**Setting the density of BeS (zinc blende) by varying the strain along [111] under uniaxial stress**

This part of the report searches for the strain along [111] under uniaxial stress that gives BeS (zinc blende) a density of 2.34 g/cm³, within 0.01 g/cm³, based on calculations with MS2 in VASP. Only the settings -3, -1.5, 0, +1.5 and +3 % were available for the runs.

At 0 %, the first calculation gives 2.40 g/cm³.

Physics gives a clear hint here: stretching a crystal usually lowers its density. With the value too high, the next setting to try was +1.5 %, and it produced 2.37 g/cm³.

From a linear estimate based on the last two runs, the target should be reached at about +3.0 %. Running at the nearest available setting, +3 %, gives 2.35 g/cm³.

That is within the tolerance, so this run concluded the search.